The aim here is to find the share of In replaced by Al at which In2AsP (R3m) has a band gap of 1.08 eV, within 0.07 eV, using PBE calculations in VASP. No intermediate settings are available, as runs are limited to 0, 25, 50, 75 and 100 %.

At 25 %, the initial run yields 0.23 eV. This is too low, and one run does not show which way to go, so a second run is made at 0 %. It gives 0.00 eV. The last step went the wrong way, so the next run is at 75 %, on the other side. It gives 1.09 eV. With this value inside the tolerance, the workflow finishes.